For Hf2Mo2CN3 (P-6m2), the strain along [11-20] under uniaxial stress is varied until the uniaxial stress is within 1.000 GPa of 5.111 GPa. All runs use PET-MAD-S 1.6 in UPET. Runs exist for -3, -1.5, +1.5 and +3 % only. Other settings are not covered.

The first run, at -3 %, gives -11.648 GPa.

-1.5 % is chosen next. The value so far is too low, and more stretching needs more tensile stress. The run with -1.5 % gives -5.621 GPa.

Fitting a straight line to the last two results puts the target near +1.2 %. The run at +1.5 %, the closest available setting, gives 5.494 GPa.

This value meets the target within the tolerance, and the search is finished after three runs.